# Tuning the volume per atom of TaSe2 (P6_3/mmc) by strain along [11-20] under uniaxial stress

The strain along [11-20] under uniaxial stress giving TaSe2 (P6_3/mmc) a volume per atom of 21.843 Å³ (within 0.020 Å³) is sought. Each run uses r2SCAN+D3(BJ) in the unnamed code. Runs are available only at -3, -2, -1 and 0 %.

Initial setting −1 %, result 22.126 Å³.

−2 % was chosen next because stretching a crystal usually gives it more volume and the value so far is too high. It gives 21.993 Å³.

A line through the last two results gives about −3.1 %. Nearest setting is −3 %, result 21.851 Å³.

The result is close enough to 21.843 Å³. Search ends.